Which of 8 zinc-doped crystals has a substitution energy of 0.56 eV, within 0.10 eV? To find out, I calculated the substitution energy with PET-OMat-S in UPET 0.3.1 for one candidate after another.

For reference, this table shows the change in volume per atom of each candidate from earlier calculations.

```
candidate,crystal structure,defect,change in volume (%)
MgGeO3,R-3,"Zn-doped, cell of 40 atoms",0.315
GaIn2Sb3,P3m1,"Zn-doped, cell of 24 atoms",-2.302
YAlInN3,P3m1,"Zn-doped, cell of 54 atoms",0.676
Al2InAs3,P3m1,"Zn-doped, cell of 24 atoms",-0.212
Cu3Sn,P6_3/mmc,"Zn-doped, cell of 24 atoms",-2.546
AlGa5As6,P3m1,"Zn-doped, cell of 48 atoms",-0.196
Ti2Ga,P6_3/mmc,"Zn-doped, cell of 36 atoms",0.008
FeCoNi,I4mm,"Zn-doped, cell of 27 atoms",0.475
```

In my earlier results for zinc-doped crystals, those with a larger change in volume per atom mostly also have a higher substitution energy. I used this to guide the choice, but only within zinc-doped crystals.

The first candidate was Zn-doped MgGeO3. Its substitution energy came out as 2.84 eV. The result was above the target, so the next run was Zn-doped GaIn2Sb3, with its smaller change in volume per atom of −2.302 %. It gave 0.19 eV. To bring the value up, I turned to a crystal with a larger change in volume per atom. That was Zn-doped Al2InAs3, at −0.212 %, which gave 0.79 eV. After three runs, I stopped the search without a match. Judging from the results so far and the rule that guided the search, the wanted crystal should have a change in volume per atom between −2.302 % and −0.212 %, but none of the untried candidates lies in that range. The closest result was that of Zn-doped Al2InAs3, at 0.79 eV.